## Cs2Au2I3Cl3 (Fmm2): finding the right strain along [001] under uniaxial stress for a target effective electron mass

Task: tune the strain along [001] under uniaxial stress until Cs2Au2I3Cl3 (Fmm2) has an effective electron mass of 0.33 mₑ, within 0.01 mₑ. All runs are PBE in GPAW 26.7.0. The available settings are limited to -3.6, -2.4, -1.2 and 0 %, and the answer must be sought among these.

Starting point 0 %, result 0.40 mₑ. Since the first run already used an extreme setting and its value was too high, the search can only move one way. −2.4 % is next and gives 0.27 mₑ. Drawing a straight line through the last two points puts the target near −1.3 %. So next is −1.2 %: 0.33 mₑ. Close enough to 0.33 mₑ, so we're done.